The minimum direct gap of BC2N (Pmm2) is to reach 2.680 eV, within 0.030 eV, by choice of the strain along [010] under uniaxial stress. Runs use HSE06@PBE in GPAW. Geometries come from a prior relaxation with PBE. Calculations can be run at 0, +1.5, +3 and +4.5 % only.

The first run, at +1.5 %, gives 2.911 eV. This is too high, and one run does not show which way to go. A second run at +3 % gives 2.701 eV. The result is within the tolerance, and the search stops.